Finding a target shear modulus among crystals of space group Amm2 that contain nitrogen

We search 14 crystals of space group Amm2 that contain nitrogen for a shear modulus of 65.0 GPa within 5.0 GPa, running MACE-MPA-0 in MACE on one candidate after another. The following table gives the volume per atom of the candidates, taken from earlier calculations.

\begin{tabular}{lr}
\hline
candidate & volume per atom (Å³) \\
\hline
Al2Ga2PN3 & 13.21 \\
Ta3W2N5 & 10.42 \\
Zr3TiN4O2 & 17.22 \\
TaMo2CN2 & 10.34 \\
GePN3 & 12.23 \\
TaV2CN2 & 9.68 \\
Zr3Ta5N8 & 11.20 \\
ZrTi3N4O2 & 15.35 \\
Ta2VCN2 & 11.08 \\
Al2GaBP3N & 15.77 \\
Hf4Ti4CN7 & 10.82 \\
TaCr2CN2 & 9.15 \\
Hf3VCN3 & 11.20 \\
Ta6CN5 & 11.35 \\
\hline
\end{tabular}

The choice draws on earlier results for crystals of space group Amm2 that contain nitrogen: where the volume per atom is larger, the shear modulus is mostly lower. The first candidate is GePN3, with a shear modulus of 105.2 GPa. The result exceeds the target. We move to a larger volume per atom and take Al2Ga2PN3 (13.21 Å³), which yields 63.0 GPa. That result matches the target within the tolerance, and this crystal is the one the search looks for.